# Finding the biaxial strain in the (001) plane at which SiSn3O8 (C2/m) reaches a chosen minimum direct gap

At what biaxial strain in the (001) plane does the minimum direct gap of SiSn3O8 (C2/m) come to 2.636 eV, within 0.010 eV? Calculations with LAK in VASP 6.6.1 will settle this. The geometry of each crystal comes from an earlier relaxation with r2SCAN. We should keep in mind that runs can only be made at the following settings: -1, -0.5, 0, +0.5 and +1 %.

The first run, at 0 %, gives 2.481 eV.

The result lies below the target, and one run alone does not tell us the direction. At +0.5 % we get 2.409 eV.

From a linear estimate based on the last two runs, the target should lie near -1.08 %. The run at -1 %, as close as the settings allow, gives 2.632 eV.

This result is within the tolerance, so the search is finished.